Which biaxial strain in the (110) plane brings the minimum optical phonon frequency of SiO2 (I-42d) to 125 cm⁻¹, within 2 cm⁻¹? HSE06 calculations in the unnamed plane-wave code give the answer. The only available settings are 0, +1.5, +3 and +4.5 %.

A first run at +1.5 % yields 110 cm⁻¹. Too low. One run gives no direction, so the second is at +4.5 %, giving 76 cm⁻¹.

The linear estimate from the last two runs is about +0.2 %, so the next run is at 0 %, the nearest setting: 124 cm⁻¹. The target, 125 cm⁻¹, is reached within tolerance, so the search ends here after three runs.